### Which share of Si replaced by C gives Si (diamond) the Debye temperature we want?

At which share of Si replaced by C does the Debye temperature of Si (diamond) reach 1593.34 K, within 80.00 K? We answer this with PET-OMAD-S calculations in UPET. The available runs cover 0, 62.5, 87.5 and 100 %, and no other settings.

We start at 0 % and get 568.76 K. With 62.5 %, the next run gives 1307.45 K. This is the only direction left, because the first run used the last setting at one end of the range and its value was too low. Drawing a straight line through the last two results, we expect the target at about 87 %. We run at the closest available setting, 87.5 %, and get 1641.52 K. This lies within the tolerance of the target, so no further runs are needed.

To keep track, every run mentioned above is listed here in the order in which it was made.

```
share replaced (%)  elastic Debye temperature (K)
0                                          568.76
62.5                                      1307.45
87.5                                      1641.52
```